Among 13 crystals that contain zinc, one with a band gap of 0.44 eV is wanted. Results within 0.09 eV count as a match. The band gap comes from PBEsol calculations in VASP, done for one candidate after another.

We begin with known values. The following table gives the mean nearest-neighbour distance of each candidate from earlier calculations.

```
candidate,structure,mean nearest-neighbour distance (Å)
ZnCr2O4,I4_1/amd,1.9613
ZnCd3Se4,Amm2,2.5408
Zn2Be3Cd2S7,R3m,2.2052
Zn3HgSe4,Cm,2.4682
La2TiZnO6,P4/mmm,2.0714
Zn2CdSe3,P3m1,2.4690
ZnSiN2,R-3m,1.9863
LaZnPd2,P6_3/mmc,2.7232
MgZn3C4N8,C2,1.4193
ZnAg,R-3m,2.7460
Zn5HgS6,Pm,2.3331
GdZnTl,P6_3/mmc,2.8797
MgZnAu6,P4/mmm,2.8394
```

Earlier results for crystals that contain zinc show a trend. Those with a larger mean nearest-neighbour distance mostly have a smaller band gap. We use this to guide the choice.

The search begins with Zn2CdSe3. Its band gap is 0.72 eV. This is too high. The next choice is ZnCd3Se4, which has a larger mean nearest-neighbour distance of 2.5408 Å. Its result is 0.52 eV. The result lies within the tolerance. This crystal is the answer, found after two runs.